### Which of the films that contain tellurium meets a set electron affinity

The goal is an electron affinity of 3.7 eV, within 0.1 eV, among 14 films that contain tellurium. Each candidate is calculated in turn, using revTPSS in VASP. Structural relaxation was done separately, with PBEsol.

From earlier calculations, the band gap of every candidate is already known:

| candidate | crystal structure | film | band gap (eV) |
|---|---|---|---|
| CdTe(110) | zinc blende | 13.8 Å | 1.5 |
| BaCdTe2(110) | – | 10 Å, Cd at the surface | 0.5 |
| Ge5Te2Se2S(010) | Cm | 4.0 Å | 1.0 |
| Sc2GeTe2Se2(100) | Imm2 | 8.4 Å | 0.4 |
| Pb2TeSe(11-20) | R-3m | 4.4 Å | 1.4 |
| Ta3In3Te4O8(001) | – | 8 Å, Te at the surface | 0.2 |
| Ge2TeS(11-20) | R3m | 8.0 Å | 0.8 |
| MgHgTeSe(11-20) | P3m1 | 8.9 Å | 1.5 |
| Sn2TeSe(11-20) | R-3m | 4.3 Å | 1.1 |
| ZnBe3Cd2Te3Se3(10-10) | P31m | 6.1 Å | 2.2 |
| Cd3Te2Se(10-10) | – | 12 Å, Se at the surface | 1.4 |
| Hg5Te3Se2(110) | – | 12 Å, Se at the surface | 0.3 |
| Zn2TeSe(110) | – | 8 Å, Te at the surface | 1.9 |
| CdHgTeSe(11-20) | R3m | 8.9 Å | 1.2 |

Among films that contain tellurium, a larger band gap has mostly gone with a smaller electron affinity in earlier results, and the search uses this as a guide. We start with Ta3In3Te4O8(001), which gives 4.5 eV. Above target, so we choose a larger band gap. Sn2TeSe(11-20) (1.1 eV) gives 3.7 eV. With this result, the crystal that was looked for is found after two runs.